### Determination of the pressure that yields a prescribed lattice parameter a in TiVSi4 (F222)

The pressure at which the lattice parameter a of TiVSi4 (F222) reaches 4.599 Å, within 0.003 Å, is sought here by calculations with PBEsol in Quantum ESPRESSO. The settings considered here are restricted to 0, 1.5, 3 and 6 GPa.

An initial run is made at 0 GPa and results in 4.649 Å. It is known that pressure usually shortens the lattice parameters. With the current value too high, the calculation was therefore repeated at 1.5 GPa, which yielded 4.636 Å. A straight line through the last two runs reaches the target at about 5.8 GPa. The nearest available setting, 6 GPa, gives 4.598 Å. The result is therefore sufficiently close to the target of 4.599 Å, and no further runs were needed.

For reference, the runs discussed above are collected in the table below in the sequence in which they were carried out.

| pressure (GPa) | a (Å) |
|---|---|
| 0 | 4.649 |
| 1.5 | 4.636 |
| 6 | 4.598 |